# Screening of crystals of 5 elements for a target band gap

Target: a band gap of 3.48 eV, within 0.10 eV, among 9 crystals of 5 elements. Each candidate is calculated in turn with PBE in Quantum ESPRESSO 7.5. Earlier calculations give the following values of formation energy for the candidates.

```json
[
  {"candidate": "CsRbKScH6", "structure": "F-43m", "formation energy (eV/atom)": -0.293},
  {"candidate": "Ba6Na2BiSbO12", "structure": "R-3", "formation energy (eV/atom)": -2.157},
  {"candidate": "Hf2NbCr2MoN6", "structure": "Amm2", "formation energy (eV/atom)": -0.914},
  {"candidate": "BaSr2Hf4PbO12", "structure": "I4/mmm", "formation energy (eV/atom)": -3.150},
  {"candidate": "CsRbPdBiAs", "structure": "Amm2", "formation energy (eV/atom)": -0.441},
  {"candidate": "Li4TaNb3Ge4O20", "structure": "Pm", "formation energy (eV/atom)": -2.246},
  {"candidate": "Zn3Al2GaTl3O12", "structure": "Cm", "formation energy (eV/atom)": -1.517},
  {"candidate": "LiFe3Co3SiGe3", "structure": "R3m", "formation energy (eV/atom)": -0.222},
  {"candidate": "Co4NiPdPt2O8", "structure": "C2/m", "formation energy (eV/atom)": -0.839}
]
```

Among crystals of 5 elements, a higher formation energy has mostly gone with a smaller band gap in earlier results. The choice is guided by this.

First candidate: Hf2NbCr2MoN6. Result: 0.00 eV. To bring the result up, BaSr2Hf4PbO12 is calculated next, with a lower formation energy of -3.150 eV/atom. It gives 3.45 eV. The target of 3.48 eV is met by this crystal. The search is complete after two runs.